### Density of Si2GeSn (Pm) as a function of biaxial strain in the (010) plane

For Si2GeSn (Pm), the biaxial strain in the (010) plane that gives a density of 4.159 g/cm³ within 0.010 g/cm³ is determined with PET-MAD-S 1.6, using UPET. Runs are possible only at the following settings: 0, +1.5, +3 and +4.5 %.

The search is started at +4.5 %, where 3.978 g/cm³ is obtained.

Because stretching a crystal usually lowers its density, and the value so far is too low, the search was moved to +3 %. A value of 4.066 g/cm³ was found.

A linear estimate from the last two runs places the target at about +1.4 %. The run is made at +1.5 %, the nearest available setting, and gives 4.154 g/cm³.

The tolerance is met, and the search is concluded after three runs.